## Ag (fcc): finding the pressure that gives a chosen density

At which pressure does the density of Ag (fcc) come to 11.603 g/cm³, within 0.040 g/cm³? I answered this with PBEsol calculations in Quantum ESPRESSO. The settings are limited to 0, 3, 6, 9 and 12 GPa, so any run has to use one of them.

My first run was at 0 GPa. It gave 10.735 g/cm³. At this point the result was too low. It is known that pressure raises the density, and that told me which side to search on. The next setting was 6 GPa, with a result of 11.222 g/cm³.

Drawing a straight line through the last two results, I expected the target near 10.7 GPa. The closest setting I could use was 12 GPa, which gave 11.629 g/cm³. Since this lies within the tolerance, no further runs were needed. The search took three runs in total.

The table below lists every run described above, in the order in which I made them.

| pressure (GPa) | density (g/cm³) |
|---|---|
| 0 | 10.735 |
| 6 | 11.222 |
| 12 | 11.629 |